## Which biaxial strain in the (001) plane gives HfSn3O8 (C2/m) the wanted minimum direct gap

PBEsol calculations in VASP are used to find at which biaxial strain in the (001) plane the minimum direct gap of HfSn3O8 (C2/m) equals 1.829 eV, within 0.010 eV. The accessible settings are limited to 0, +0.8, +1.6 and +2.4 %, and no intermediate values can be run.

Starting at 0 %, the result is 1.892 eV. With the first run at the end of the available range and its result too high, all remaining candidates lie on one side. +0.8 % is tried next and gives 1.826 eV. This is within the tolerance of the target, and the search ends.